**Selection among crystals that contain boron by elastic constant C33**

From a set of 9 crystals that contain boron, a crystal with an elastic constant C33 of 419 GPa is sought, with a tolerance of 9 GPa. The elastic constant C33 is computed for one candidate at a time using PET-OMAD-S in UPET 0.3.1.

For all candidates, the volume per atom has already been calculated. The values are collected below.

\begin{tabular}{lrr}
\hline
candidate & structure & volume per atom (Å³) \\
\hline
ScBN2 & P4/mmm & 9.12 \\
Ga5BP2N4 & P3m1 & 12.70 \\
GaB2Sb3 & P3m1 & 20.93 \\
InBPN & P3m1 & 13.75 \\
HfTiB2 & R-3m & 12.53 \\
AlBPN & R3m & 11.41 \\
ZrNbB4 & P6/mmm & 9.54 \\
V2B & CdI2 type & 11.09 \\
InBN2 & P-4m2 & 9.93 \\
\hline
\end{tabular}

In earlier results for crystals that contain boron, those with a larger volume per atom have mostly shown a lower elastic constant C33. The search makes use of this relation when selecting candidates.

1. The first candidate is Ga5BP2N4, whose elastic constant C33 comes out as 334 GPa.
2. Since the result falls short of the target, the next candidate should have a smaller volume per atom. ScBN2, at 9.12 Å³, is selected and yields 414 GPa.

This crystal is therefore the one sought, and the search ends after two runs.